# Biaxial strain in the (001) plane required for a target volume per atom in SiGe9 (I-4m2)

Calculations with r2SCAN in VASP 6.6.1 are used to find the biaxial strain in the (001) plane at which SiGe9 (I-4m2) has a volume per atom of 22.1 Å³, within 0.1 Å³. Runs are restricted to -2.4, -1.2, 0, +1.2 and +2.4 %.

The search is started at 0 %, where 22.5 Å³ is obtained. The value obtained so far is too high. Since stretching a crystal usually gives it more volume, -2.4 % was run next, and 21.8 Å³ was obtained. A straight line through the last two runs reaches the target at about -1.4 %. The nearest available setting, -1.2 %, gives 22.1 Å³. The target of 22.1 Å³ is thereby met within the tolerance. No further runs are needed.